Among 11 crystals of space group I4/mmm, the search looks for a maximum zone-centre phonon frequency without LO shift of 573.5 cm⁻¹, within 20.0 cm⁻¹. Each candidate is calculated in turn with PET-MAD-S 1.6 in UPET. For each candidate, the volume per atom from earlier calculations is as follows.

```
candidate  volume per atom (Å³)
Cd2SnTe3                  29.49
ThCu2Ge2                  17.41
Nb7V                      17.66
Hf4NbN5                   11.49
K2CdCl2F2                 26.05
Sc2AlN3                   10.40
YSc2N3                    12.54
TiNb2CN2                  10.68
Sc3AlN4                   10.62
ThGeSe                    24.27
ScZn4                     15.88
```

Guide for crystals of space group I4/mmm, from earlier results: a larger volume per atom mostly comes with a lower maximum zone-centre phonon frequency without LO shift.

For ThGeSe, the first candidate, the result is 196.3 cm⁻¹. That is too low, so a crystal with a smaller volume per atom is next: Hf4NbN5, at 11.49 Å³. It gives 572.0 cm⁻¹. This is the crystal that was sought, and the search ends.